## Screening crystals that contain indium for a target value of the volume per atom

Using SevenNet-0 in SevenNet, the volume per atom is calculated for one candidate after another, in order to find which of 12 crystals that contain indium reaches 19.404 Å³ within 0.700 Å³.

For each candidate, the already known mean atomic mass is listed below.

```
candidate   structure  mean atomic mass (u)
Ba3InO          Pm-3m                108.56
In2Ge2O7         C2/m                 44.26
ScInCdO4          R3m                 48.03
In5AsP4         I-4m2                 77.29
InCuSn2O6        Amm2                 51.18
AlInO3            R3m                 37.96
GaInAg2Se4     P222_1                 89.52
GaInBN3          I4mm                 39.56
AlGaInAs3          Cm                 72.72
AlInO3            R3c                 37.96
InRh        CsCl type                108.86
HfMnIn2Si2      P-3m1                 86.54
```

The choice is guided by earlier results for crystals that contain indium: where the mean atomic mass is higher, the volume per atom is mostly larger as well. The first crystal calculated is Ba3InO, with a result of 34.077 Å³. The value is too high. Taking GaInBN3 next, whose mean atomic mass is 39.56 u and thus lower, gives 10.383 Å³. The last two results, joined by a straight line, point to a mean atomic mass of about 65.83 u. The nearest candidate left is AlGaInAs3 (72.72 u), which gives 25.525 Å³. A straight line through the last two results puts the target at a mean atomic mass of about 59.32 u. Of the crystals left, InCuSn2O6 comes nearest, with 51.18 u. It gives 13.728 Å³. Since the required mean atomic mass should lie between 51.18 u and 72.72 u, as the results and the guiding rule indicate, and since no untried candidate has a mean atomic mass in that interval, the search closes without a result. The closest value found was InCuSn2O6's, 13.728 Å³.